For PtSi2 (fluorite), we want to find the share of Si replaced by Ge at which the density comes to 9.77 g/cm³, within 0.09 g/cm³. We answer this with calculations using rMS-RPBEl in VASP. To answer this, we work with a short list of settings: 0, 37.5, 62.5, 75 and 100 %. No other settings can be used for the runs.

Our first calculation is at 100 %, and the result is 10.44 g/cm³. With 75 %, the next run gives 10.02 g/cm³. We chose this setting because the first run, made at one end of the range, gave a value that was too high, which leaves only the settings on one side. A linear estimate from the last two runs puts the target at about 60 %. The nearest setting we can use is 62.5 %, which gives 9.79 g/cm³. That result lies within the tolerance, and we can stop here. The search took three runs.